Ti2SiPbO8 (P3m1): setting the change in volume per atom with the pressure

We want to find the pressure at which Ti2SiPbO8 (P3m1) has a change in volume per atom of -1.095 %, give or take 0.100 %. To find it, we run PET-OMAD-S calculations in UPET. The available settings are limited to 1, 2, 3 and 4 GPa.

At 3 GPa, the first calculation yields -3.087 %.
Since the value is too low and one run shows no direction, we add a run at 4 GPa. It comes out at -4.006 %.
The last two runs, joined by a straight line, put the target at roughly 0.8 GPa. At 1 GPa, the closest setting to that, the result is -1.104 %.
This is close enough to the target, and no further runs are needed.